The search covers 11 crystals that contain nickel, and ends when a candidate with a transverse speed of sound of 2.3 km/s, within 0.1 km/s, is found. Each MACE-MPA-0 calculation is done in MACE. Each candidate's mean nearest-neighbour distance is already known from earlier work and is given in the table below.

| candidate | mean nearest-neighbour distance (Å) |
|---|---|
| CoNiIr2Si4 (Pm) | 2.351 |
| Ni2SiGe (P2_1/m) | 2.313 |
| MnZn2Al2Ni3 (P4/mmm) | 2.503 |
| NaLiNi4O6 (P-3m1) | 2.054 |
| MnFeNi4Pt2 (C2/m) | 2.612 |
| TiAlNi2 (Heusler) | 2.546 |
| AlInNi2 (P4/mmm) | 2.624 |
| Co3Ni3CuPt (P-4m2) | 2.518 |
| ZrNi2PtSi4 (Pm) | 2.371 |
| NiRuBi2 (P-3m1) | 2.739 |
| TiNiWMo (F-43m) | 2.669 |

Among crystals that contain nickel, a larger mean nearest-neighbour distance has mostly gone with a lower transverse speed of sound in earlier results. The search uses this to pick the next candidate. Starting with MnZn2Al2Ni3, the result is 2.5 km/s. As the result is too high, the search moves to a larger mean nearest-neighbour distance, choosing AlInNi2 (2.624 Å). This gives 2.5 km/s. The value is above the target. The next candidate has a larger mean nearest-neighbour distance: NiRuBi2, at 2.739 Å, which gives 1.7 km/s. Drawing a straight line through the two latest results gives a mean nearest-neighbour distance of about 2.653 Å. TiNiWMo, with 2.669 Å, is the nearest of those remaining and gives 2.4 km/s. The search is complete after four runs, as this is the crystal sought.